The question addressed here is which of 12 crystals that contain oxygen has a band gap of 2.08 eV, within 0.20 eV. The band gap is calculated with DD-PBE0 in VASP, one candidate at a time. The crystal structures used here had previously been relaxed with PBEsol. The known mean atomic masses of the candidates are listed in the table below.

```
candidate  structure  mean atomic mass (u)
ZnGeO3           R-3                    37
SiO2        fluorite                    20
KNbO3            R3m                    36
Ba2BiAsO6      Fm-3m                    65
SiO2          P3_221                    20
Si3SnO8         Cmmm                    28
Ba2TiSnO6      Fm-3m                    54
Ba2TiPbO6      Fm-3m                    63
NiO             R-3m                    37
KTlO            C2/m                    86
MgVO3           Cmcm                    25
LiNbO3           R3c                    30
```

Earlier results for crystals that contain oxygen show that those with a higher mean atomic mass mostly have a smaller band gap. This guides the choice of candidates.

The search begins with Ba2BiAsO6, which gives 2.70 eV. With the value too high, KTlO is chosen next for its higher mean atomic mass of 86 u. Its result is 2.19 eV. This crystal is therefore the one sought, and the search ends.